# Screening crystals that contain oxygen for a wanted band gap

Here there are 13 crystals that contain oxygen, and the goal is the one whose band gap comes to 0.85 eV, within 0.10 eV. Each candidate is calculated separately with LAK, using VASP 6.6.1. The starting point is a set of structures relaxed with HSE06, a different method from the one behind these results.

The table below gives the mean atomic mass, which we already have for each candidate.

```
candidate   structure  mean atomic mass (u)
HfO2           Pca2_1                 70.16
GaSiO3          P-31m                 29.16
CuScO2           R-3m                 35.12
Ba2Al3GaO8         P3                 39.52
Cd4SiGeO8        P2/m                 48.45
Cd4SiSnO8        P2/m                 51.74
SrCaTiPtO6        I-4                 46.66
ZnSnO3            R3c                 46.42
SrTiO3         I4/mcm                 36.70
Ba2ZrTiO6      P4/mmm                 50.97
InCuO2           R-3m                 52.59
Si2N2O         Cmc2_1                 20.04
AlCdNO         Pmc2_1                 42.35
```

We lean on earlier results for crystals that contain oxygen here, which show that those with a higher mean atomic mass mostly have a smaller band gap. First up is Cd4SiGeO8, which gives 1.67 eV. The value lies above the target. A crystal with a higher mean atomic mass should help, so InCuO2 (52.59 u) is next, giving 0.89 eV. That matches the target of 0.85 eV, so this is the crystal the search was after.